## Strain along [1-100] under uniaxial stress and the band gap of NaLiTa2O6 (R32): locating a target value

Find the strain along [1-100] under uniaxial stress for which the band gap of NaLiTa2O6 (R32) equals 2.93 eV, within 0.01 eV. The calculations use PBE and run in CP2K. The runs can be done at 0, +1.5, +3 and +4.5 %. No other settings are possible.

We start at 0 %. The result is 2.97 eV. The first run used a setting at one end of the range, and its value is too high. Only settings on one side remain. The next run uses +3 %. It gives 2.88 eV.

Draw a straight line through the last two results. It meets the target near +1.3 %. We run at +1.5 %, the closest setting. The result is 2.93 eV. This is within the tolerance, so the search ends.